Consider ScAlN2 (P3m1). Calculations with SevenNet-l3i5 in SevenNet 0.13.0 are used to find the biaxial strain in the (0001) plane at which its maximum zone-centre phonon frequency without LO shift equals 679.3 cm⁻¹, to within 1.0 cm⁻¹. The setting cannot be varied freely here, because results can be obtained at 0, +0.8, +1.6 and +2.4 % and at no other values.

Starting at 0 %, we find 697.7 cm⁻¹.

The first run sat at the very edge of the available settings, and its value came out too high. That leaves only one direction in which to move, so the next run uses +1.6 %. The result is 679.4 cm⁻¹.

The result is within the tolerance of the target, so we stop here, having made two runs.